Screening crystals of the CsCl type that contain ruthenium for a target transverse speed of sound

The task is to find, among 12 crystals of the CsCl type that contain ruthenium, a crystal with a transverse speed of sound of 2.469 km/s to within 0.040 km/s. Each candidate is calculated in turn with PET-OMat-S in UPET 0.3.1.

The mean nearest-neighbour distance of each candidate is known from earlier calculations and is listed in the following table.

\begin{tabular}{lr}
\hline
candidate & mean nearest-neighbour distance (Å) \\
\hline
VRu & 2.603 \\
TiRu & 2.668 \\
HfRu & 2.808 \\
ZrRu & 2.833 \\
MnRu & 2.592 \\
LuRu & 2.883 \\
InRu & 2.802 \\
FeRu & 2.563 \\
RuGe & 2.629 \\
RuSi & 2.543 \\
AlRu & 2.602 \\
ScRu & 2.781 \\
\hline
\end{tabular}

Earlier results for crystals of the CsCl type that contain ruthenium show that those with a larger mean nearest-neighbour distance mostly have a lower transverse speed of sound, and this guided the choice of candidates.

The first candidate is LuRu, whose transverse speed of sound comes out as 1.890 km/s. The value falls short of the target, so the next candidate has a smaller mean nearest-neighbour distance. This is ScRu, with 2.781 Å, and it gives 2.463 km/s. The search thus ends with this crystal as the one that was sought.